# Notes on biaxial strain in its plane and the target minimum direct gap of Al2SeS (single layer)

Question: at which biaxial strain in its plane does the minimum direct gap of Al2SeS (single layer) reach 2.631 eV, within 0.005 eV? Calculations with PBE+D3 in VASP 6.6.1 are used to find out. The available settings are -1.5, -0.75, 0, +0.75 and +1.5 %, and no others can be run.

Run 1, at +0.75 %, yields 2.661 eV. With the value above target, the next run goes to 0 % to see the trend. It gives 2.684 eV. A straight line through the last two runs reaches the target at about +1.73 %. The nearest available setting is +1.5 %, which gives 2.634 eV. Target reached, and the search ends after three runs.